## A search of crystals of space group Pm for a given band gap

Task: find which of 14 crystals of space group Pm has a band gap of 1.981 eV, within 0.090 eV. Band gap is calculated one candidate at a time with LDA in CP2K. Structural relaxation was done separately, with r2SCAN, before these runs.

The table gives the known mean atomic mass of every candidate.

| candidate | mean atomic mass (u) |
|---|---|
| ZrTi3Si2Ge2 | 54.53 |
| Si4Ge3Pb4C5 | 76.19 |
| ScIn3N4 | 55.68 |
| Co6Ni2Si3Ge | 52.32 |
| Al7GaP8 | 31.65 |
| Al3In2B3N8 | 28.44 |
| Sc3Ga3In2N8 | 42.86 |
| Sc3Al3B2N8 | 21.84 |
| Zn3CdTe2Se2 | 90.21 |
| ScZrAg3Hg3 | 132.69 |
| ZrSnPb2O6 | 72.03 |
| Al2GaIn5Sb2N6 | 64.08 |
| Si3Ge2SnN8 | 32.88 |
| Hg6TeSe3S2 | 136.01 |

Among crystals of space group Pm, a higher mean atomic mass has mostly gone with a smaller band gap in earlier results. The search uses this to choose candidates.

The search starts with Al2GaIn5Sb2N6: band gap is 0.000 eV. Sc3Al3B2N8 follows, chosen for its lower mean atomic mass of 21.84 u. Result: 2.037 eV. The target is met within the tolerance, and this crystal ends the search.